Among 16 crystals of four elements, the aim is to find one with a minimum direct gap of 1.802 eV, within 0.100 eV, calculating one candidate at a time with r2SCAN in GPAW 26.7.0. Structural relaxation had already been done with PBEsol, and the calculations use those structures. Already known for all candidates, the mean atomic mass is collected in the table below.

| candidate | structure | mean atomic mass (u) |
|---|---|---|
| Mg6TeSe3S2 | P3m1 | 47.87 |
| TiRuBi2O6 | R-3 | 66.29 |
| KLi3GeO4 | P-1 | 21.84 |
| HfZn2SiO6 | R3 | 43.33 |
| NaBiTeSe | R3m | 109.64 |
| AlGaIn4P6 | Cm | 61.82 |
| LaLuAl2O6 | R32 | 46.38 |
| CaTiSb2S6 | R3 | 52.38 |
| Ba2InSbSe5 | Cmc2_1 | 100.68 |
| MgZnSn2O6 | Pm | 42.31 |
| Ga5SbAs2P4 | Cm | 62.01 |
| Al2GaInN4 | Pm | 36.82 |
| Al2Ga2Sb3P | P-4m2 | 73.71 |
| Al2Ga5BiO12 | R3 | 40.18 |
| AlInAsP | P3m1 | 61.92 |
| Li2MoSnO6 | R3 | 32.45 |

Within crystals of four elements, earlier results show that the minimum direct gap is mostly smaller where the mean atomic mass is higher. This tendency guides the selection. With Al2Ga2Sb3P as the first candidate, the result is 0.956 eV. Since the value is too low, a crystal with a lower mean atomic mass is chosen next. This is AlInAsP, with 61.92 u, and it gives 1.728 eV. The tolerance is satisfied, which identifies this crystal as the one the search was looking for.